Sought: the thickness of a film with (100) faces at which GeO2 (rutile) has a minimum direct gap of 2.520 eV, within 0.030 eV. Calculations with LDA in SIESTA. Only the settings 4.5, 6.7, 9 and 11.2 Å are available for runs.

The first run, at 6.7 Å, gives 2.231 eV. The value is too low, and the direction is not yet known. A second run at 11.2 Å gives 1.841 eV.

The step went the wrong way. Reversing to 4.5 Å gives 2.511 eV. That matches 2.520 eV within tolerance, and the search stops here, after three runs.